**Which biaxial strain in the (0001) plane brings BN (R3m) to the set mean nearest-neighbour distance**

For BN (R3m), the biaxial strain in the (0001) plane is varied until the mean nearest-neighbour distance is 1.469 Å within 0.003 Å. Each run is a GFN1-xTB calculation in tblite 0.8.0. Calculations are available at -1, 0, +1 and +2 % and at no other settings.

First run at 0 % gives 1.446 Å. Next run: +2 %, chosen because the value is too low and stretching a crystal usually moves its atoms apart. It gives 1.475 Å.

Target bracketed by 0 % and +2 %. Next run at +1 %, between them: 1.461 Å. No available setting gives 1.469 Å within the tolerance. Between the neighbours +1 % and +2 % it would be reached at about +1.6 %, judging by a straight line through their results. Closest run: +2 %, 1.475 Å.